**Search over biaxial strain in the (0001) plane for a target strain normal to the plane of MgZnO2 (R-3m)**

At which biaxial strain in the (0001) plane does the strain normal to the plane of MgZnO2 (R-3m) reach 1.2 %, within 0.1 %? PBE calculations in VASP 6.6.1 answer this. The answer is limited to the computed settings, which are -2, -1, +1 and +2 %.

The first run, at +2 %, gives -1.1 %.

So far the value is too low. It is known that a crystal that is stretched in a plane usually gets thinner across it. Accordingly +1 % is tried next and yields -0.6 %.

A straight line through the last two runs reaches the target at about -2.6 %. The nearest available setting, -2 %, gives 1.2 %.

With this run the target of 1.2 % is reached within the tolerance, after three runs in all.

In the following table, the runs are listed in the order in which they were carried out.

\begin{tabular}{lr}
\hline
strain (\%) & normal strain (\%) \\
\hline
2 & -1.1 \\
1 & -0.6 \\
-2 & 1.2 \\
\hline
\end{tabular}